Calculations at the PBEsol level with GPAW were used to find the strain along [001] under uniaxial stress for which the mean nearest-neighbour distance of Mg3AsP (Cmme) equals 2.595 Å to within 0.001 Å. The search is limited to the values -2.4, -1.2, 0, +1.2 and +2.4 %, at which calculations can be performed.

A first run at 0 % gave 2.605 Å.

The value obtained so far was too high. Since stretching a crystal usually moves its atoms apart, the search moved to -2.4 %, which gave 2.595 Å. The target is thus reached at -2.4 %, with 2.595 Å, after two runs in total.